Among 12 films with (010) faces that contain silicon, we seek one whose density of states near the Fermi level is 0.508 states/eV per atom within 0.020 states/eV per atom, calculating candidates one by one with PBE in Quantum ESPRESSO 7.5. The mean nearest-neighbour distance of every candidate is already known from previous calculations. The values are as follows.

| candidate | crystal structure | film | mean nearest-neighbour distance (Å) |
|---|---|---|---|
| CoNiSi2(010) | Pmc2_1 | 11.7 Å | 2.2552 |
| CoAuSi2(010) | Pmn2_1 | 16.4 Å | 2.3495 |
| Pt4Si2GePb(010) | – | 12 Å, Pb at the surface | 2.4474 |
| YNbSi4(010) | Amm2 | 7.3 Å | 2.5505 |
| NiIrSi2(010) | Pmc2_1 | 6.0 Å | 2.2997 |
| NiSi(010) | Pmmn | 14.7 Å | 2.3341 |
| YVSi2(010) | Pmc2_1 | 16.1 Å | 2.5355 |
| Si4GeC3(010) | Cm | 4.8 Å | 1.9136 |
| CoNiSiGe(010) | Pmc2_1 | 17.8 Å | 2.2952 |
| PdPtSi2(010) | Pmc2_1 | 18.2 Å | 2.4264 |
| TiSiGe(010) | Imm2 | 5.2 Å | 2.6524 |
| Ca4CdAgSi2(010) | – | 8 Å, Cd at the surface | 2.8548 |

Earlier results for films with (010) faces that contain silicon show that those with a larger mean nearest-neighbour distance mostly have a higher density of states near the Fermi level, and this guides the choice of candidate.

First in line is YVSi2(010), with a calculated density of states near the Fermi level of 0.727 states/eV per atom.

This is too high, so a crystal with a smaller mean nearest-neighbour distance is taken next: CoNiSi2(010), whose mean nearest-neighbour distance is 2.2552 Å. It gives 0.505 states/eV per atom.

The target of 0.508 states/eV per atom is matched to within the tolerance, and the search among the crystals stops here.